I now ask what strain along [0001] under uniaxial stress brings the density of Al2O3 (R-3) to 3.79 g/cm³, allowing a tolerance of 0.01 g/cm³. To find out, I carried out a series of PBEsol calculations in the unnamed code. Calculations are available only at the following settings: -1, 0, +1 and +2 %.

I started the search at 0 %, where the value comes out as 3.76 g/cm³. The search has so far produced a value that is too low. As stretching a crystal usually lowers its density, the setting to try next is -1 %. Its result is 3.79 g/cm³. That is close enough to 3.79 g/cm³, and the search is complete.